This section asks what biaxial strain in the (110) plane brings the in-plane stress of Cs2SnI6 (Fm-3m) to 0.102 GPa. A tolerance of 0.010 GPa applies, and the calculations use MACE-MPA-0 in MACE. Calculations are available only at -1, -0.5, +0.5 and +1 %.

Starting at +1 %, the calculation returns 0.148 GPa.

So far the value is too high. The relevant fact is that more stretching needs more tensile stress. Accordingly, +0.5 % is tried next. Its result is 0.073 GPa. A linear interpolation between the results for +0.5 % and +1 % reaches the target of 0.102 GPa at about +0.69 %. That point lies between two available settings. Neither of them meets the tolerance. The closest result is 0.073 GPa, for +0.5 %.